Finding the strain along [111] under uniaxial stress that gives TiN (rock salt) a desired mean nearest-neighbour distance

Calculations with PBE in VASP 6.6.1 are used to determine the strain along [111] under uniaxial stress at which TiN (rock salt) reaches a mean nearest-neighbour distance of 2.1204 Å, allowing a deviation of 0.0006 Å. Calculations are available only at -3.6, -2.4, -1.2 and 0 %, so the answer can be given only in terms of these settings.

The search begins at 0 %, where the calculation yields 2.1246 Å.
It is established that stretching a crystal usually moves its atoms apart. As the value found up to this point is too high, the search continued at -1.2 %, where the calculation gave 2.1205 Å.
With this value inside the tolerance, the search is complete, having taken two runs in total.